At which pressure does the electron mean free path at 300 K of LaH2 (fluorite) reach 8.10 nm, within 0.07 nm? We answer this with r2SCAN calculations in the unnamed code. The setting can take the values 0, 2.5, 5 and 10 GPa, and runs at intermediate settings are not possible.

A first run at 5 GPa yields 9.09 nm. Too high, but a single run does not tell us the direction. At 10 GPa the result is 9.59 nm. Wrong direction: the next run goes to 0 GPa, on the opposite side, and yields 8.11 nm. With this, the target is met and the search is complete.